The study searches 15 crystals with the Heusler structure for one with a maximum zone-centre phonon frequency without LO shift of 324.75 cm⁻¹, within 10.00 cm⁻¹. We compute the maximum zone-centre phonon frequency without LO shift for one candidate after another, using PET-OMAD-S in UPET 0.3.1. The known mean atomic mass of all candidates appears in the table below.

\begin{tabular}{lr}
\hline
candidate & mean atomic mass (u) \\
\hline
LiCu2Si & 40.5 \\
LiGa2Rh & 62.3 \\
RuWMo2 & 119.2 \\
LiLuCu2 & 77.3 \\
ScNi2Sn & 70.3 \\
AgPd2Bi & 132.4 \\
TiAlRu2 & 69.2 \\
LiPd2Ge & 73.1 \\
TaWMo2 & 139.2 \\
VGaFe2 & 58.1 \\
HfInCu2 & 105.1 \\
HfAlNi2 & 80.7 \\
ScAlAu2 & 116.5 \\
TiInAg2 & 94.6 \\
LiCuPd2 & 70.8 \\
\hline
\end{tabular}

Among crystals with the Heusler structure, a higher mean atomic mass mostly goes with a lower maximum zone-centre phonon frequency without LO shift, according to earlier results. The search uses this to pick the next candidate.

For RuWMo2, the first candidate, we obtain a maximum zone-centre phonon frequency without LO shift of 183.14 cm⁻¹.

Since the value lies below the target, we choose a lower mean atomic mass and calculate LiPd2Ge (73.1 u), which gives 410.80 cm⁻¹.

A linear estimate from the last two results suggests a mean atomic mass of about 90.5 u. Among those left, TiInAg2 is nearest, at 94.6 u. Its result is 180.22 cm⁻¹.

From a linear estimate, the target lies at a mean atomic mass of about 81.1 u. Among the candidates left, HfAlNi2 is closest with 80.7 u, giving 282.76 cm⁻¹.

A linear estimate from the last two results suggests a mean atomic mass of about 75.0 u. Among those left, LiLuCu2 is closest with 77.3 u. Its result is 328.40 cm⁻¹.

It is the crystal the search is after, so no further candidate is checked.